The aim is to find the strain along [001] under uniaxial stress that brings the band gap of HfPtGe (half-Heusler) to 1.157 eV, to within 0.004 eV. Each run is a calculation with PBE in CP2K. All structures used here had previously been relaxed with PBEsol. Calculations are available only at 0, +0.8, +1.6 and +2.4 %.

A first run at 0 % yields 1.219 eV. The search began at the end of the range of settings, where the result came out too high. This leaves settings on one side only. With +0.8 % the calculation gives 1.190 eV.

By a linear estimate from the last two runs, the target lies at about +1.71 %. The closest setting that can be used is +1.6 %, and it gives 1.160 eV. The result is within the tolerance, and with that the search is complete after three runs.